We want a crystal with an ionisation energy of 9.576 eV, to within 0.200 eV, from a list of 12 sheets that contain molybdenum. The calculations, with HSE06@PBE in GPAW 26.7.0, go one candidate at a time. The crystal structures used here had been relaxed beforehand with a different method, rev-vdW-DF2.

Earlier calculations already provide the band gap of each candidate, as listed below.

| candidate | form | band gap (eV) |
|---|---|---|
| MoS2 | single layer | 2.41 |
| WMoTe4 | 3 layers | 1.27 |
| MoO3 | single layer | 3.23 |
| MoSnO5 | 2 layers | 4.13 |
| MoBr2O2 | 2 layers | 2.28 |
| CdMoTeO6 | single layer | 4.61 |
| MoSe2 | turned 180°, Se over Se | 1.94 |
| WMoTe2Se2 | 2 layers | 1.52 |
| WMoBr4O4 | single layer | 2.20 |
| MoCl3 | 2 layers | 1.65 |
| WMoTe3Se | 2 layers | 1.38 |
| MoSiH4N2 | 2 layers | 2.96 |

Earlier results for sheets that contain molybdenum show that those with a larger band gap mostly have a higher ionisation energy as well. This trend guides the choice among the candidates. For WMoBr4O4, tried first, the ionisation energy is 7.596 eV. The last result lies below the target, which calls for a larger band gap. The candidate MoO3, at 3.23 eV, yields 9.568 eV. With this, the target of 9.576 eV is met within the tolerance, and the search among the crystals is over.